**Finding the biaxial strain in the (0001) plane that brings W4Te7Se (P3m1) to a chosen minimum direct gap**

At which biaxial strain in the (0001) plane does the minimum direct gap of W4Te7Se (P3m1) reach 0.774 eV, within 0.020 eV? Calculations with rev-vdW-DF2 in VASP 6.6.1 answer this. Only the settings -2, -1, 0, +1 and +2 % are available for calculation.

We start at 0 % and obtain 0.664 eV. The value falls short, but a single point gives no direction. A second run at -1 % yields 0.773 eV. This result lies close enough to the target of 0.774 eV, and the search ends after two runs.